Pressure as a means of fixing the maximum zone-centre phonon frequency without LO shift of HfNbNi2 (P4/mmm)

For HfNbNi2 (P4/mmm), the pressure is sought that gives a maximum zone-centre phonon frequency without LO shift of 211 cm⁻¹, with a tolerance of 1 cm⁻¹. All runs use PBEsol in VASP. The protocol allows calculations at 0, 3, 6 and 9 GPa and at no intermediate or further settings.

First setting: 0 GPa. Result: 199 cm⁻¹. Since the result at the extreme setting was already too low, the search continues on the one remaining side with 3 GPa, which gives 205 cm⁻¹.

On a linear estimate the target lies at about 6.0 GPa. Of the settings available, 6 GPa is nearest. It gives 211 cm⁻¹. With this result inside the tolerance, the search is concluded.